Which thickness of a film with (110) faces gives TaVC2 (P4/mmm) a work function of 4.006 eV, within 0.020 eV? Calculations with PBE in CP2K 2026.2 will tell us. Before any of these calculations, the crystal structures had been relaxed with PBEsol, which is another method. Here the choice is fixed in advance: a run is possible at 4.3, 6.5, 8.6 and 10.8 Å and at no other setting.

First we try 6.5 Å, which gives 3.891 eV. That's too low, and from one run we can't tell which way to move, so the next run is at 4.3 Å. It gives 3.690 eV. Wrong direction. The next run is on the other side, at 8.6 Å, which gives 3.942 eV. We moved toward the target but fell short. Continuing in the same direction to 10.8 Å gives 3.998 eV. That is within the tolerance, so we stop.

All the runs just described are collected below, in the order they were carried out.

| thickness (Å) | work function (eV) |
|---|---|
| 6.5 | 3.891 |
| 4.3 | 3.690 |
| 8.6 | 3.942 |
| 10.8 | 3.998 |